The maximum zone-centre phonon frequency without LO shift of crystals of two elements and the search for a target value

The task was to find which of 13 crystals of two elements had a maximum zone-centre phonon frequency without LO shift of 250.00 cm⁻¹, within 10.00 cm⁻¹. The maximum zone-centre phonon frequency without LO shift was calculated with r2SCAN+D3(BJ) in GPAW for one candidate at a time. The mean atomic mass of each candidate was already known and is listed in the following table.

| candidate | mean atomic mass (u) |
|---|---|
| InS (P6_3/mmc) | 73.44 |
| PtS2 (CdI2 type) | 86.40 |
| Li2Se (antifluorite) | 30.95 |
| SnTe2 (CdI2 type) | 124.64 |
| AlSe (P-6m2) | 52.98 |
| GaP (wurtzite) | 50.35 |
| TaS2 (R3m) | 81.69 |
| BaSi2 (P6/mmm) | 64.50 |
| HgBr2 (P4_2/nmc) | 120.13 |
| PtSe2 (CdI2 type) | 117.67 |
| Bi2S3 (R-3m) | 102.83 |
| HgBr2 (Cmc2_1) | 120.13 |
| CuS2 (R-3m) | 42.56 |

The choice was guided by earlier results for crystals of two elements, in which a higher mean atomic mass was mostly found together with a lower maximum zone-centre phonon frequency without LO shift.

The first candidate was PtS2, with a calculated maximum zone-centre phonon frequency without LO shift of 344.67 cm⁻¹.

This was too high, so a crystal with a higher mean atomic mass was chosen next: PtSe2, whose mean atomic mass was 117.67 u. It gave 226.86 cm⁻¹.

Because the result was too low, the search turned to a lower mean atomic mass. Bi2S3, with a mean atomic mass of 102.83 u, gave 270.37 cm⁻¹.

The search was stopped because no untried candidate had a mean atomic mass between 102.83 u and 117.67 u, which was the range where the results and the search rule placed the wanted crystal. The nearest value found was 270.37 cm⁻¹, for Bi2S3.